The aim is to find, among 17 crystals that contain germanium, one whose mean nearest-neighbour distance is 2.4567 Å within 0.0300 Å. Candidates are done one at a time, with MS1 in VASP.

The mean atomic mass of each candidate is already known:

```
candidate           mean atomic mass (u)
Cd2SiGeP4 (I-4)                     56.2
Ti3GeO8 (Pmmm)                      28.7
Si9Ge (I-4)                         32.5
Sc2Ge2O7 (C2/m)                     31.6
BeGeN2 (I-42d)                      27.4
TaGe (rock salt)                   126.8
Ca6SiGeO2 (P4/mmm)                  37.3
Pd3Ge (I4/mcm)                      98.0
GeSn (P-6m2)                        95.7
MgGeN2 (I-42d)                      31.2
SiGe3N4O2 (P1)                      33.4
Zr2HfGeS8 (C222)                    57.5
MgGeP2 (I-42d)                      39.7
GePbAs2 (I-42d)                    107.4
GePbP2 (I-42d)                      85.4
GeO2 (Pa-3)                         34.9
Hf3GeO8 (Pmmm)                      61.3
```

Earlier results on crystals that contain germanium give a trend. Where the mean atomic mass is higher, the mean nearest-neighbour distance is mostly larger. The choice of candidate follows it. First comes BeGeN2, with a mean nearest-neighbour distance of 1.7914 Å. That is too low. The next candidate has a higher mean atomic mass. It is GeSn, at 95.7 u, and it gives 2.6333 Å. A straight line through the last two results reaches the target at a mean atomic mass near 81.4 u. The closest candidate still left is GePbP2 (85.4 u), which gives 2.4795 Å. This crystal is the one sought. No further candidates need checking.